# A crystal with a set volume per atom, sought among crystals that contain lead

A search is made among 12 crystals that contain lead for a volume per atom of 12.402 Å³, within 1.000 Å³. One candidate at a time is calculated, with PBE in Quantum ESPRESSO 7.5.

The mean atomic mass of each candidate is already known and is listed below.

| candidate | mean atomic mass (u) |
|---|---|
| SrRu2PbO6 (Fm-3m) | 59 |
| SrHfNbPbO6 (F-43m) | 66 |
| Si2PbN4 (I-42d) | 46 |
| TiPbSO2 (P4/mmm) | 64 |
| GePbI4 (C2/m) | 131 |
| Ba3PbS4 (Pm-3m) | 93 |
| Mg2Sn2PbS5 (I4/mmm) | 65 |
| CaPbO2 (Pmma) | 70 |
| Pb3Te2S (P-3m1) | 151 |
| Na2PbPN (P4/mmm) | 60 |
| CsPbCl3 (cubic perovskite) | 89 |
| Zn2Hg3PbS6 (P3m1) | 94 |

The choice was guided by earlier results for crystals that contain lead: where the mean atomic mass is higher, the volume per atom is mostly larger as well.

The search starts with Ba3PbS4, for which a volume per atom of 31.685 Å³ is obtained.

To bring the result down, Si2PbN4 is calculated next, with a lower mean atomic mass of 46 u. It gives 12.042 Å³.

This crystal is the one sought, and the search ends.